Which of 11 crystals of three elements has a Fermi velocity of 2.532 ×10⁵ m/s, within 0.200 ×10⁵ m/s? The Fermi velocity is calculated for one candidate at a time with PBEsol in VASP. For each candidate, the volume per atom has already been calculated. The values are as follows.

```
candidate             volume per atom (Å³)
NiSiC (half-Heusler)                  10.4
Hf2SiC (Imm2)                         14.3
NbCrN2 (Pmm2)                          9.3
TaVCo2 (P4/mmm)                       12.5
TaCo2Rh (P4/mmm)                      12.5
CuAuSn2 (P-3m1)                       20.4
CaAlGe (P-6m2)                        22.3
ZrTaGe2 (P4/mmm)                      18.6
Ni2PdPt (Pmm2)                        12.7
Ni2PdPt (R3m)                         12.9
FeAgO2 (R-3m)                         10.8
```

Earlier results for crystals of three elements show that those with a larger volume per atom mostly have a higher Fermi velocity. This guides the choice of candidate. NiSiC is taken first. Its Fermi velocity is 4.878 ×10⁵ m/s. With the result above the target, NbCrN2 follows, having a volume per atom of 9.3 Å³, which is smaller. Its result is 2.706 ×10⁵ m/s. That result is within the tolerance, and this crystal is therefore the one sought.